# Crystals of space group Pm screened for a given Debye temperature

This search looked among 8 crystals of space group Pm for one with a Debye temperature of 798.6 K, within 20.0 K, calculating one candidate after another with MACE-MPA-0 in MACE.

For each candidate the volume per atom was known from earlier calculations, as listed in the following table.

| candidate | volume per atom (Å³) |
|---|---|
| AlSb3As2P2 | 24.532 |
| Mg4TeS3 | 25.827 |
| Co2NiPdSi3Ge | 12.867 |
| ZrHfCoP | 16.286 |
| Ni6Pd2Si7Ge | 12.957 |
| ZrHfTi4N6 | 10.465 |
| Al3GaP2N2 | 15.208 |
| MnFe3B4 | 7.801 |

For crystals of space group Pm, a larger volume per atom had mostly gone with a lower Debye temperature in earlier results, and this was used to decide which candidate to try.

Co2NiPdSi3Ge came first and gave a Debye temperature of 451.7 K.

Since the value fell short of the target, MnFe3B4, with its smaller volume per atom of 7.801 Å³, was taken next, giving 794.5 K.

The crystal sought had been found, after two runs.